Finding one of the crystals of space group Pmm2 that contain gallium with the wanted density of states near the Fermi level

Using PBE in GPAW 26.7.0, we searched among 10 crystals of space group Pmm2 that contain gallium for one whose density of states near the Fermi level is 0.8 states/eV per atom, allowing a deviation of 0.1 states/eV per atom, and calculated the candidates one by one.

The table below lists the mean nearest-neighbour distance of the candidates, taken from calculations carried out earlier.

```
candidate  mean nearest-neighbour distance (Å)
Mg3Ga2Pt3                                2.694
CsGaTeSe                                 2.794
Ga3Au3Sb2                                2.634
Ga3Au3Sn2                                2.644
Zn3Ga2Pt3                                2.635
GaSbAsP                                  2.521
Ta3Cr3Ga2                                2.456
GaCuAg5Sn                                2.840
GaNi6Bi                                  2.537
Ga3Au3Bi2                                2.673
```

Among crystals of space group Pmm2 that contain gallium, a larger mean nearest-neighbour distance has generally gone together with a lower density of states near the Fermi level in earlier results, so the search was steered accordingly.

The search opened with Ga3Au3Sb2, which gave 0.4 states/eV per atom. That was lower than wanted, so the search continued with Ta3Cr3Ga2, which has a smaller mean nearest-neighbour distance at 2.456 Å. Its result was 0.9 states/eV per atom. That matches the target of 0.8 states/eV per atom, and the search was complete.